Objective: the share of O replaced by F at which Si3GeO8 (C2/m) has a lattice parameter c of 4.37 Å, to within 0.01 Å. Method: PET-OMat-S as implemented in UPET 0.3.1. Calculations are available only at the following settings: 0, 4.17, 6.25 and 12.5 %.

The search starts at 4.17 %, giving 4.33 Å. This is below the target. A second run at 6.25 % establishes the direction and gives 4.37 Å. With 4.37 Å at 6.25 %, the search ends after two runs.